The aim is to find the strain along [100] under uniaxial stress at which the mean nearest-neighbour distance of Si13Ge3 (Cm) reaches 2.361 Å, to within 0.001 Å. The mean nearest-neighbour distance is calculated with SevenNet-0 in SevenNet. Calculations are available only at the following settings: -2, -1, 0, +1 and +2 %.

The first setting tried is 0 %, and the value there is 2.372 Å. Because stretching a crystal usually moves its atoms apart, a value that is too high points the search towards -1 %, where the result is 2.367 Å. The last two runs, joined by a straight line, point to about -2.2 %. The nearest setting that can be used is -2 %, giving 2.361 Å. The result agrees with the target of 2.361 Å within the tolerance, so the search stops here.

The complete record of these runs follows, arranged in the order in which they were performed.

| strain (%) | mean nearest-neighbour distance (Å) |
|---|---|
| 0 | 2.372 |
| -1 | 2.367 |
| -2 | 2.361 |